Our question: among 11 crystals that contain zinc, which one has a maximum zone-centre phonon frequency without LO shift of 275.7 cm⁻¹, to within 4.0 cm⁻¹? Each candidate is calculated separately with PET-OMat-S+D3(BJ) in UPET.

From earlier calculations, we already know the bulk modulus of each candidate. They are listed here.

| candidate | bulk modulus (GPa) |
|---|---|
| MgZnSe2 (P3m1) | 55.2 |
| Zn3Cd3Te5S (P3m1) | 45.8 |
| MgZnSe2 (R3m) | 54.7 |
| MgZnCd3Te5 (R3m) | 40.2 |
| Zn3CdCl8 (R-3m) | 24.3 |
| Zn3HgSe4 (P3m1) | 57.1 |
| Zn3HgTe4 (P3m1) | 45.2 |
| Zn5Te2SeS2 (Imm2) | 60.3 |
| ZnCdNCl (P3m1) | 47.2 |
| Zn2BrCl3 (P3m1) | 25.9 |
| Zn3HgS4 (P3m1) | 69.7 |

Earlier results tell us something helpful about crystals that contain zinc: those with a higher bulk modulus mostly have a higher maximum zone-centre phonon frequency without LO shift. We let this guide the search.

We start with MgZnSe2 (P3m1). The calculation gives 297.2 cm⁻¹.

The result is above the target. Following the rule of thumb, we move to a lower bulk modulus and choose MgZnSe2 (R3m) (54.7 GPa), which gives 299.8 cm⁻¹.

With MgZnSe2 (R3m), the search moved away from the target despite the rule of thumb. The bulk modulus does not decide everything, and we continue. To bring the value down toward the target, we try Zn3Cd3Te5S, with a lower bulk modulus of 45.8 GPa. The result is 277.0 cm⁻¹.

This lies within the tolerance, so the search ends with this crystal.